Aim: find the thickness of a film with (11-20) faces at which BP (wurtzite) has an ionisation energy of 5.716 eV, within 0.010 eV. Calculations with PBE+D3(BJ) in Quantum ESPRESSO. The structures used here were first relaxed with LDA. Settings that can be run are limited to 4.7, 6.3, 7.9 and 9.5 Å.

Starting at 6.3 Å, the result is 5.627 eV. The value is below the target, and the direction is not yet known. Second run at 7.9 Å gives 5.623 eV.

Direction reversed: run at 4.7 Å, giving 5.716 eV. The target was 5.716 eV, and this result is within tolerance. Done.

Each of the runs above appears in the following table, earliest first.

| thickness (Å) | ionisation energy (eV) |
|---|---|
| 6.3 | 5.627 |
| 7.9 | 5.623 |
| 4.7 | 5.716 |